The task is to find the strain along [111] under uniaxial stress at which the minimum direct gap of MgSe (rock salt) reaches 3.515 eV, within 0.007 eV. Calculations with HSE06 in VASP 6.6.1 answer it. The search is limited to -3, -2, -1 and 0 %. Runs cannot be made at any other setting.

A first calculation at 0 % gives 3.602 eV. No setting lies past the one used first. That first value was too high. The search can therefore move in one direction only. It moves to -1 %, which gives 3.560 eV.

A straight line through the last two runs reaches the target at about -2.1 %. The nearest available setting is -2 %. It gives 3.510 eV. This lies within the tolerance. The search took three runs.